### Determination of the biaxial strain in the (001) plane at which Ti4CN3 (Cmmm) attains a target density

We searched for the biaxial strain in the (001) plane that brought the density of Ti4CN3 (Cmmm) to 5.307 g/cm³, within 0.020 g/cm³, using PBEsol calculations performed with VASP. The grid of settings comprised -2, -1, 0, +1 and +2 % only.

The first run, at 0 %, gave 5.394 g/cm³.

The result was too high. It is known that stretching a crystal usually lowers its density. The search therefore moved to +1 %, and this run gave 5.317 g/cm³. This agreed with the target of 5.307 g/cm³ within the tolerance, and no more runs were needed after two runs.